## Finding a crystal with the wanted Young's modulus among crystals that contain tin

I was looking for one among 8 crystals that contain tin with a Young's modulus of 75 GPa, to within 5 GPa. Each candidate was calculated in turn in GPAW 26.7.0 using WC.

The volume per atom of each candidate was already known from earlier calculations:

\begin{tabular}{lrr}
\hline
candidate & structure & volume per atom (Å³) \\
\hline
Ti3Sn & Cu3Au type & 17.415 \\
GeSn & zinc blende & 28.561 \\
SiSn & zinc blende & 26.929 \\
Mg2Sn & antifluorite & 25.519 \\
HfNiSn & half-Heusler & 18.425 \\
ZrNiSn & half-Heusler & 18.648 \\
Si2GeSn & P-4m2 & 24.103 \\
CuSnPF & P4/mmm & 16.903 \\
\hline
\end{tabular}

For crystals that contain tin, a larger volume per atom had mostly gone with a lower Young's modulus in earlier results. I chose candidates with that in mind.

The first candidate was ZrNiSn, and its Young's modulus came out as 199 GPa. Since the value was too high, I went for GeSn, with a larger volume per atom of 28.561 Å³. It came out at 77 GPa. That was within the tolerance of the target, so this crystal was the one I was looking for.